For BaZrB2O6 (R-3), where does the minimum direct gap hit 4.675 eV, to within 0.008 eV, as we vary the biaxial strain in the (0001) plane? We find out with PW91 in SIESTA. The starting point is a set of structures relaxed with PBEsol, a different method from the one behind these results. Now, runs can be done at -3, -2, -1 and 0 %, but not at any other setting.

First we try 0 %. That gives 4.287 eV. An extreme setting was tried first, and its value is too low. The search therefore moves to the remaining side, starting with -2 %, which yields 4.679 eV.

That is within the tolerance of the target, so the search stops here. Exactly 4.675 eV would come at about -1.98 %, interpolating between the runs.